## Identifying a crystal with a specified change in volume per atom among point defects in crystals that contain selenium

We sought the crystal among 13 point defects in crystals that contain selenium whose change in volume per atom is -2.33 %, within 0.30 %. The change in volume per atom was calculated for one candidate at a time with PBE+D3(BJ) in VASP. The distance to the site's neighbours of each candidate is known from earlier calculations and is listed below.

| candidate | crystal structure | defect | mean distance to neighbours (Å) |
|---|---|---|---|
| BiSb3Se6 | R3m | 16.7% Br | 2.971 |
| Sn2SeS3 | P3m1 | 5.56% I | 3.038 |
| W3SeS5 | Cm | Nb-doped, cell of 27 atoms | 2.466 |
| PtSe2 | CdI2 type | Sb-doped, −2% biaxial strain in the (0001) plane, cell of 27 atoms | 2.637 |
| MoSeS | P-3m1 | Re-doped, −3% biaxial strain in the (0001) plane, cell of 24 atoms | 2.449 |
| Mo4Te3Se2S3 | P3m1 | Bi-doped, cell of 36 atoms | 2.878 |
| ZrHfTe3Se | P3m1 | Sb-doped, cell of 36 atoms | 2.872 |
| PtSn2Se2S4 | P3m1 | 12.5% Sb | 2.632 |
| WMo3Se8 | Pmm2 | Bi-doped, cell of 24 atoms | 2.763 |
| Hf3Se2S4 | Cm | Bi-doped, cell of 27 atoms | 3.030 |
| BiSbTeSe2 | P2/m | 25% P | 2.706 |
| PtSnSe4 | P-3m1 | 6.25% P | 2.401 |
| Hf3SeS5 | P3m1 | Sb-doped, cell of 36 atoms | 2.930 |

Among point defects in crystals that contain selenium, a larger distance to the site's neighbours mostly goes with a larger change in volume per atom, according to earlier results. We use this to guide the search.

1. We started with BiSb3Se6 with 16.7% Br, which gave 4.57 %.
2. The last result exceeded the target. We therefore moved to a smaller distance to the site's neighbours and calculated PtSnSe4 with 6.25% P (2.401 Å), obtaining -2.16 %.

It is therefore the crystal that was looked for. The search required two runs.